Which of 10 crystals of space group P2/m that contain oxygen has a minimum direct gap of 1.6 eV, within 0.1 eV? The minimum direct gap is calculated for one candidate at a time with PBE in GPAW.

The formation energy of each candidate is known from earlier calculations and is listed in the table below.

| candidate | formation energy (eV/atom) |
|---|---|
| LaScO3 | −3.32 |
| TlCu7O4 | −0.39 |
| InCu7O4 | −0.39 |
| HfZn4SnO8 | −1.84 |
| Mg4HfSnO8 | −2.58 |
| Mg5HgO6 | −2.18 |
| VZn4AlO8 | −1.79 |
| TiSi3O8 | −2.61 |
| Cu7AgO4 | −0.34 |
| Cd4SiSnO8 | −1.43 |

In earlier results for crystals of space group P2/m that contain oxygen, those with a higher formation energy mostly had a smaller minimum direct gap. This trend is used to decide which candidate to try next.

The first run is for Mg4HfSnO8 and gives 3.4 eV. The value is too high, so the search turns to a higher formation energy: TlCu7O4, at −0.39 eV/atom, gives 0.8 eV. Because the last result falls short of the target, Cd4SiSnO8 is taken next for its lower formation energy of −1.43 eV/atom. Its result is 0.7 eV. This runs against the rule of thumb: the result for Cd4SiSnO8 lies further from the target. The formation energy is therefore not the only thing that matters, and the search proceeds. Because the last result falls short of the target, Mg5HgO6 is taken next for its lower formation energy of −2.18 eV/atom. Its result is 1.6 eV. The result matches the target of 1.6 eV within the tolerance, and this crystal is the one sought. The search ends after four runs.